For AlN (wurtzite), the biaxial strain in the (11-20) plane was sought at which the volume per atom equalled 10.520 Å³ to within 0.020 Å³. The volume per atom was calculated with rMS-RPBEl using VASP. The calculations were restricted to -2.4, -1.6, -0.8 and 0 %, and no other settings were available.

Starting at −2.4 %, the calculation gave a value of 10.295 Å³. The current value was too low, and because stretching a crystal usually gives it more volume, the search turned to the side this implied. At −0.8 % the result was 10.511 Å³. The value was within the tolerance, so the search concluded after two runs.